We have 12 films with (010) faces that contain tin and want the one whose work function is 4.268 eV, give or take 0.040 eV. Each candidate is calculated separately with PBE in VASP.

Here are the mean nearest-neighbour distances of the candidates, taken from calculations done before:

| candidate | crystal structure | film | mean nearest-neighbour distance (Å) |
|---|---|---|---|
| Al2GeSn3(010) | – | 8 Å, Al at the surface | 2.76 |
| Fe2SnSb3(010) | – | 13 Å, Sn at the surface | 2.55 |
| Ca2ZnSn(010) | Amm2 | 8.7 Å | 2.93 |
| ZrSn2(010) | Fddd | 12.1 Å | 2.98 |
| Ga3Sn(010) | Cm | 5.2 Å | 2.61 |
| PdPtSn2(010) | – | 8 Å, Pt at the surface | 2.67 |
| Ni2Pd2Si3Sn(010) | – | 11 Å, Sn at the surface | 2.39 |
| PdSn(010) | Pnma | 6.0 Å | 2.68 |
| NiPtSn2(010) | Pnnm | 7.1 Å | 2.61 |
| ZnAg2SnO4(010) | C2/m | 4.8 Å | 2.01 |
| Si5SnC2(010) | Cm | 5.4 Å | 2.02 |
| Cu2AgSn(010) | P2_1/m | 8.9 Å | 2.67 |

A rule of thumb from earlier work on films with (010) faces that contain tin: where the mean nearest-neighbour distance is larger, the work function is mostly smaller. This guides the choice here.

For ZnAg2SnO4(010), the first one tried, the work function is 5.154 eV. That is too high, so the next candidate should have a larger mean nearest-neighbour distance: Ga3Sn(010), with 2.61 Å. It gives 4.343 eV. The result is above the target, so I moved to a crystal with a larger mean nearest-neighbour distance, namely Cu2AgSn(010) (2.67 Å). That gives 4.473 eV. With Cu2AgSn(010) the value went the wrong way, which shows that the mean nearest-neighbour distance is not the only factor. We are above the target, so I chose Al2GeSn3(010), which has a larger mean nearest-neighbour distance (2.76 Å). The calculation gives 3.985 eV. Fitting a straight line to the last two results gives a mean nearest-neighbour distance of about 2.71 Å. The remaining candidate closest to that is PdSn(010) (2.68 Å), and it comes out at 4.241 eV. So this crystal is the one, found after five runs.